Which biaxial strain in the (001) plane brings the in-plane stress of Ta3Nb2N5 (Amm2) to 6.8 GPa, give or take 0.7 GPa? The answer comes from PET-OMAD-S calculations in UPET 0.3.1. Results are available for -1, -0.5, +0.5 and +1 %, and nowhere in between.

The first run, at -0.5 %, gives -3.6 GPa. So far the result is too low, and more stretching needs more tensile stress. This points to +0.5 % as the next setting. It gives 3.2 GPa.

Drawing a straight line through the last two results puts the target near +1.03 %. The closest setting on offer, +1 %, gives 6.4 GPa. This is within the tolerance, so the search ends here.

For reference, the runs described above appear in the following table in the sequence in which they were performed.

<table>
<tr><th>strain (%)</th><th>in-plane stress (GPa)</th></tr>
<tr><td>-0.5</td><td>-3.6</td></tr>
<tr><td>0.5</td><td>3.2</td></tr>
<tr><td>1</td><td>6.4</td></tr>
</table>